### Setting the mean nearest-neighbour distance of HfTeSe (single layer) by biaxial strain in its plane

Calculations with PBEsol in VASP determine at which biaxial strain in its plane the mean nearest-neighbour distance of HfTeSe (single layer) reaches 2.741 Å, to within 0.001 Å. Calculations are available only at 0, +0.75, +1.5 and +3 %.

At +0.75 %, the first run yields 2.725 Å.

The value so far is too low. Since stretching a crystal usually moves its atoms apart, the next run uses +3 %, which gives 2.741 Å. That result meets the target of 2.741 Å within the tolerance. The search stops after two runs.